### Dependence of the uniaxial stress of Sc2InN3 (P-3m1) on strain along [0001] under uniaxial stress

For Sc2InN3 (P-3m1), the strain along [0001] under uniaxial stress yielding a uniaxial stress of 7.6 GPa to within 0.7 GPa is sought. r2SCAN calculations with the unnamed plane-wave code are used for this purpose. Only the settings -2, -1, +1 and +2 % were accessible to the calculations.

The search is started at -1 %, where -3.7 GPa is obtained. +2 % was tried next, because the value so far was too low and more stretching needs more tensile stress. It gave 7.3 GPa. The tolerance is therefore satisfied, and the search was completed after two runs.